BN (zinc blende): adjusting the pressure to obtain a set minimum direct gap

Using PBE in FLEUR MaX-R8.1, we searched for the pressure at which the minimum direct gap of BN (zinc blende) came to 8.99 eV, within 0.01 eV. Before these calculations, all structures had been relaxed with PBEsol. We were able to run the calculations at 0, 4, 8, 12 and 16 GPa and at no other settings.

The search began at 0 GPa, with a result of 8.85 eV.

Since the first run had been at the end of the available settings and its value was too low, the remaining candidates all lay on one side. Running 4 GPa next gave 8.90 eV.

A linear estimate from the last two runs put the target at about 11.2 GPa. The closest setting available was 12 GPa, and the run there gave 9.00 eV.

This was within the tolerance of the target, so the search ended.

The following table summarises the runs described above in the order in which they were performed.

```
pressure (GPa)  minimum direct gap (eV)
0                                  8.85
4                                  8.90
12                                 9.00
```